At which biaxial strain in the (111) plane does the band gap of CdF2 (fluorite) reach 2.580 eV, within 0.004 eV? Calculations with LDA in ABINIT answer this. The structures used here come from an earlier relaxation with PBE. We are restricted to runs at -2, -1, 0, +1 and +2 %.

Starting at -1 %, we obtain 2.641 eV. Too high so far. To learn which way the value moves, we make a second run at 0 %, which gives 2.620 eV.

A straight line through the last two runs reaches the target at about +1.9 %. The nearest available setting is +2 %, which gives 2.582 eV. Since this value lies within the tolerance, no further run is needed.